Runs with Stillinger-Weber in LAMMPS determine at which biaxial strain in the (001) plane the mean nearest-neighbour distance of ZnSe (zinc blende) comes to 2.426 Å, within 0.001 Å. Runs are possible only at the following settings: -4.5, -3, -1.5 and 0 %.

Starting at 0 % gives 2.455 Å.
So far the result is too high, and because stretching a crystal usually moves its atoms apart, the search moves to -3 %: 2.433 Å.
The last two runs, joined by a straight line, put the target at about -4.0 %. The run at -4.5 %, nearest available, gives 2.426 Å.
That is close enough to the target, so the search stops here.